## The biaxial strain in the (001) plane at which CrCoAs (P4/nmm) reaches a set maximum atomic spin moment

The task is to find the biaxial strain in the (001) plane at which the maximum atomic spin moment of CrCoAs (P4/nmm) reaches 1.89 μB, within 0.01 μB. Calculations with LDA in VASP 6.6.1 answer this. Calculations are available only at 0, +1.5, +3 and +4.5 %.

Run 1 is at 0 % and gives 1.74 μB.

A value that is too low came from the first run. That run used a setting at the end of the range. The remaining candidates all lie on one side. +3 % comes next. The result is 1.84 μB.

A linear estimate gives about +4.5 %. The run is made at +4.5 %, as close as the settings allow. The result is 1.89 μB.

This value is close enough to the target. The search is complete.